There are 13 crystals of space group C2/m to choose from. The aim is a Fermi velocity of 2.899 ×10⁵ m/s, within 0.100 ×10⁵ m/s. Candidates are calculated one after the other with PBE in SIESTA.

We already have the mean nearest-neighbour distance of each candidate from earlier calculations. The values are as follows.

| candidate | mean nearest-neighbour distance (Å) |
|---|---|
| FeCo3 | 2.4805 |
| FePt3 | 2.7166 |
| FeNi3 | 2.4866 |
| NiAu | 2.5598 |
| MnFe3 | 2.4378 |
| GaAuS2 | 2.5135 |
| InAuS2 | 2.6357 |
| MgZn | 2.7737 |
| CoNi2Rh | 2.5218 |
| CoPd2Rh | 2.6877 |
| Co2IrRu | 2.5901 |
| RhIr3 | 2.7197 |
| CoPt2Rh | 2.6972 |

We use a rule from earlier results for crystals of space group C2/m. In these crystals, the Fermi velocity mostly rises with the mean nearest-neighbour distance. So a larger mean nearest-neighbour distance points to a higher Fermi velocity.

We start with CoPt2Rh. The calculation gives 3.045 ×10⁵ m/s. The value lies above the target. So the next candidate should have a smaller mean nearest-neighbour distance. We take CoPd2Rh, whose mean nearest-neighbour distance is 2.6877 Å. The result is 2.942 ×10⁵ m/s. The value meets the target of 2.899 ×10⁵ m/s. The search ends with this crystal.